### Tuning the volume per atom of Si4SnC5 (P3m1) by strain along [1-100] under uniaxial stress

Which strain along [1-100] under uniaxial stress gives Si4SnC5 (P3m1) a volume per atom of 11.57 Å³? The tolerance is 0.01 Å³. Runs with PBE in GPAW settle this. Each run must use one of the settings -3, -2, -1 and 0 %.

The search starts at 0 %. The value there is 11.65 Å³.

The value so far is too high. It is known that stretching a crystal usually gives it more volume. The next setting is chosen on the side this points to. That setting is −1 %. It gives 11.57 Å³.

This value counts as a match for the target of 11.57 Å³. The search ends here.